Finding the strain along [010] under uniaxial stress that gives Al3GaAs2P2 (Pm) a chosen volume per atom

The aim is to find the strain along [010] under uniaxial stress that gives Al3GaAs2P2 (Pm) a volume per atom of 21.056 Å³, to within 0.020 Å³. Runs with SevenNet-0+D3(BJ) in SevenNet settle the question. Runs are available only at the following settings: -4.5, -3, -1.5 and 0 %.

The first run, at 0 %, gives 21.454 Å³. At this point the value is too high. We know that stretching a crystal usually gives it more volume. Following that, the next choice is -1.5 %, and the result is 21.331 Å³. A straight line through the last two runs reaches the target at about -4.9 %. The nearest available setting is -4.5 %, which gives 21.065 Å³. This is close enough to 21.056 Å³, so no further runs are needed.

For reference, here are all the runs described above, in the order they were carried out.

```
strain (%)  volume per atom (Å³)
0                         21.454
-1.5                      21.331
-4.5                      21.065
```